For SnS (Cmc2_1), the share of S replaced by Se is to be found at which the band gap equals 0.519 eV within 0.020 eV. To this end, a series of calculations is performed in VASP with rev-vdW-DF2. Runs were possible at 0, 25, 62.5, 87.5 and 100 % only, and the discussion below is confined to these settings.

The search begins at 87.5 %, where the result is 0.474 eV. This value is below the target, and a single run does not reveal in which direction the setting should change. A second calculation is therefore made at 62.5 %, giving 0.553 eV. No available setting reproduces the target of 0.519 eV within the tolerance. The target lies between the results for the neighbouring settings 62.5 % and 87.5 %, yet neither is sufficiently close. The nearer of the two is 62.5 %, with 0.553 eV, and a linear interpolation between the two results reaches the target at approximately 73 %.